Using MACE 0.3.16 with MACE-MPA-0, we search for the pressure at which the maximum zone-centre phonon frequency without LO shift of GaAlAs2 (R3m) comes to 333.5 cm⁻¹ within 0.7 cm⁻¹. The choice is restricted to the settings 0, 0.5, 1, 1.5 and 2 GPa, since runs are possible at these values only.

Our first run is at 0 GPa and gives 330.4 cm⁻¹. Next came 0.5 GPa, which gave 333.8 cm⁻¹. It was chosen because the first run, made at the outermost setting, had produced a value that was too low, leaving only the settings on one side. This meets the tolerance, and the search ends here, having taken two runs in total. An interpolation between the runs places the exact value of 333.5 cm⁻¹ at roughly 0.456 GPa.